Calculations with PBE in GPAW are used to answer one question: at which thickness of a film with (11-20) faces does YGa2 (P6/mmm) reach a density of states near the Fermi level of 0.71 states/eV per atom, within 0.01 states/eV per atom? The available settings are limited to 6.3, 8.5, 10.6 and 12.7 Å. Other settings cannot be computed.

We start at 6.3 Å. The result is 0.82 states/eV per atom. The first setting tried was the outermost one available. The value it produced was too high. Only one direction is left open. The next run uses 8.5 Å and returns 0.78 states/eV per atom. That step brought us closer but did not reach the target. We go on to 10.6 Å and obtain 0.71 states/eV per atom. This meets the target of 0.71 states/eV per atom within the tolerance. The search took three runs.

The runs described so far are gathered below. Each row is one run, listed in the order in which it was made.

| thickness (Å) | DOS within 0.2 eV of the Fermi level (states/eV per atom) |
|---|---|
| 6.3 | 0.82 |
| 8.5 | 0.78 |
| 10.6 | 0.71 |